We want to find the biaxial strain in its plane at which SnSb2Te4 (single layer) has an ionisation energy of 4.852 eV, to within 0.010 eV. The calculations use PBE+SOC in VASP 6.6.1. The geometries come from an earlier relaxation with PBEsol. In this set of calculations, runs are possible at -1, 0, +1 and +2 % and nowhere in between.

Our first calculation is at 0 %, and it gives 4.737 eV. That is too low, and one run cannot tell us which way to go, so we try +2 % next. It gives 4.896 eV.

From a linear estimate, the target should lie near +1.4 %. The closest setting available is +1 %, giving 4.850 eV. This is within the tolerance, and no further runs are needed.